The biaxial strain in the (010) plane at which SnS (Imm2) reaches a set volume per atom

The target is a volume per atom of 24.09 Å³ for SnS (Imm2), with a tolerance of 0.08 Å³. The setting varied is the biaxial strain in the (010) plane. Each run uses rev-vdW-DF2 in VASP. Calculations are available only at -2.4, -1.2, 0 and +1.2 %.

The search starts at 0 %. The result is 24.60 Å³.
A result that is too high calls for a change of setting. The change is chosen because stretching a crystal usually gives it more volume. -1.2 % is taken next. It yields 24.08 Å³.
This is within the tolerance. The search ends here.